## Setting the lattice parameter a of SnO2 (rutile) through the choice of share of O replaced by P

Find the share of O replaced by P for which the lattice parameter a of SnO2 (rutile) is 5.038 Å, to within 0.010 Å. The lattice parameter a comes from r2SCAN calculations in the unnamed code. The available settings are 0, 3.12, 6.25 and 12.5 %. There are no runs at any other setting.

The first run is at 6.25 % and gives 4.867 Å. 3.12 % next, since the result is too low and a single run shows no direction. It gives 4.815 Å. Wrong direction. We go to 12.5 %, on the other side, and get 5.033 Å. That meets the target of 5.038 Å within the tolerance, which ends the search.